Tuning the mean nearest-neighbour distance of MgHgSe2 (Pm) by varying the biaxial strain in the (001) plane

For MgHgSe2 (Pm), the biaxial strain in the (001) plane was varied to bring the mean nearest-neighbour distance to 2.585 Å, within 0.001 Å. Each run was a PET-OMat-S+D3(BJ) calculation in UPET 0.3.1. We were able to run the calculations at -0.5, 0, +0.5 and +1 % and at no other settings.

A first run was made at 0 %. It gave 2.589 Å. At this point the value was too high. From physics, stretching a crystal usually moves its atoms apart. Following this, -0.5 % was run next and gave 2.585 Å. This met the target of 2.585 Å within the tolerance, so the search was complete.